The goal is to find the strain along [010] under uniaxial stress that gives ZrHfTa2Te8 (P2/m) a density of 7.912 g/cm³, within 0.010 g/cm³. Calculations with r2SCAN+D3(BJ) in VASP are used for this. The calculations can only be done at -2.4, -1.2, 0, +1.2 and +2.4 %.

The search begins at -2.4 %. Here the result is 8.067 g/cm³. So far the result is too high. Since stretching a crystal usually lowers its density, the next setting should be -1.2 %. The run with -1.2 % gives 8.010 g/cm³. The last two runs define a straight line. This line reaches the target at roughly +0.9 %. The run at the nearest setting, +1.2 %, gives 7.907 g/cm³. This is within the tolerance. The search is complete.